# Tuning the band gap of Al3InN4 (Pm-3m) by strain along [110] under uniaxial stress

Target: a band gap of 2.665 eV for Al3InN4 (Pm-3m), within 0.010 eV. Setting varied: strain along [110] under uniaxial stress. Method: SCAN in VASP 6.6.1. Before these calculations, all structures had been relaxed with LDA. The data set covers -3, -2, -1 and 0 % and no other settings.

We start at 0 %. This gives 2.734 eV. The first result, from an end setting, was too high. Settings on one side are all that is left. We try -2 % next. The result is 2.636 eV. A linear estimate places the target at about -1.4 %. So the next run is at -1 %, which gives 2.685 eV. There is no setting within the tolerance. The target, 2.665 eV, lies between the results for -2 % and -1 %. No other setting falls between these two. Of the two, -1 % is closer, with 2.685 eV. A linear estimate for the target is about -1.4 %.